This section seeks the strain along [001] under uniaxial stress for which Fe2Ni3PdPt2 (Pmm2) attains a mean nearest-neighbour distance of 2.585 Å, allowing a deviation of 0.001 Å. The mean nearest-neighbour distance is calculated with PET-OMat-S using UPET. Runs were possible at -4.5, -3, -1.5 and 0 % only, and the discussion below is confined to these settings.

The search begins at 0 %, where the result is 2.590 Å.

At -1.5 %, the calculation gives 2.585 Å. This setting was selected because the preceding value was too high and because stretching a crystal usually moves its atoms apart. The value of 2.585 Å obtained at -1.5 % meets the target. The search thus concludes after two runs.